This search looks for the pressure at which the isotopically pure lattice thermal conductivity at 300 K of FeS2 (Pnnm) equals 107 W/(m K), to within 2 W/(m K). All runs are done with PBEsol in VASP. The available settings are 0, 5, 10 and 15 GPa, and no others can be run.

A first run at 0 GPa gives 75 W/(m K).

The first run used a setting at one end of the range, and its result was too low. Only settings on one side of it remain. The next run uses 10 GPa and gives 106 W/(m K). This result is close enough to the target, so no further run is needed.